Worked example: choosing from crystals of two elements by density

Here we search 17 crystals of two elements for a density of 2.6 g/cm³, allowing 0.3 g/cm³ either way. Every calculation is an r2SCAN+rVV10 run in the unnamed code, made for one candidate before moving on. Each candidate's mean atomic mass is available in advance, and the values are set out below.

| candidate | mean atomic mass (u) |
|---|---|
| Hf2S (P6_3/mmc) | 129.7 |
| PbTe (rock salt) | 167.4 |
| Sr2C (P-3m1) | 62.4 |
| Li2O (P-3m1) | 10.0 |
| AlNi (CsCl type) | 42.8 |
| TaN (rock salt) | 97.5 |
| SnO2 (P6_3mc) | 50.2 |
| CdI2 (CdI2 type) | 122.1 |
| VSe2 (CdI2 type) | 69.6 |
| BBi (zinc blende) | 109.9 |
| TaO2 (CdI2 type) | 71.0 |
| MgO (P6_3mc) | 20.2 |
| WS2 (2H-MoS2 type) | 82.7 |
| ScCl3 (R-3) | 37.8 |
| ZnSe2 (Pa-3) | 74.4 |
| KBr (CsCl type) | 59.5 |
| BP (zinc blende) | 20.9 |

Previous results for crystals of two elements suggest that a higher mean atomic mass generally accompanies a higher density. The choice of candidate is guided by this. Take BP first. Its calculated density is 3.0 g/cm³. The result is above the target. The next candidate should have a lower mean atomic mass, and MgO, at 20.2 u, gives 2.8 g/cm³. This is the crystal we were looking for, so the search ends here.